Selecting among arsenic-doped crystals by their substitution energy

The question here is which of 11 arsenic-doped crystals has a substitution energy of 3.54 eV to within 0.10 eV. We calculate the substitution energy candidate by candidate with PET-OMat-S+D3(BJ), using UPET 0.3.1. We start from the change in volume per atom values of the candidates, which earlier calculations have already provided.

```
candidate   crystal structure                                                                defect  change in volume (%)
WSeS                     P3m1                                            As-doped, cell of 36 atoms                  0.24
Zn3Cd2SeS4                R3m                                            As-doped, cell of 30 atoms                  1.26
Al2GaIn3N6                 Cm                                            As-doped, cell of 48 atoms                  3.04
Ga2S3                    P6_1                                            As-doped, cell of 30 atoms                  0.40
SiO2                 P4_2/mnm                                            As-doped, cell of 24 atoms                  4.60
Ga2SeS                 P6_3mc  As-doped, −1.5% biaxial strain in the (0001) plane, cell of 32 atoms                 -0.20
Hf4SeS7                  P3m1                                            As-doped, cell of 36 atoms                  0.44
Mo4TeSe4S3                 Cm                                            As-doped, cell of 24 atoms                 -0.60
MgZn2SeS2                P3m1  As-doped, +1.5% biaxial strain in the (0001) plane, cell of 24 atoms                  0.21
GaInSb2                    P1                                            As-doped, cell of 36 atoms                 -1.18
MoS2                 P6_3/mmc                                            As-doped, cell of 24 atoms                 -0.20
```

For arsenic-doped crystals, earlier results indicate that the substitution energy is mostly higher where the change in volume per atom is larger. We rely on this when choosing candidates.

We begin with As-doped MoS2, whose substitution energy comes out at 1.65 eV.

The value lies below the target, so we move to As-doped Zn3Cd2SeS4, whose larger change in volume per atom of 1.26 % should help. It gives 2.33 eV.

Since the value is too low, the next candidate should have a larger change in volume per atom. We chose As-doped Al2GaIn3N6, with 3.04 %, and found 3.51 eV.

We find 3.51 eV for As-doped Al2GaIn3N6, which is within tolerance, so the search stops after three runs.